We used MACE with MACE-MPA-0 to work out which share of Si replaced by Sn gave SiC (zinc blende) a lattice parameter a of 4.549 Å, allowing 0.030 Å either way. Only the settings 0, 25, 75 and 100 % are admissible for the calculations.

Our first try was at 100 %, which came out at 5.047 Å.

That first run, at the outermost setting, gave a value that was too high. Nothing lay past it, so we went the other way to 25 %, and the result was 4.549 Å. So we had hit the target within the tolerance and stopped.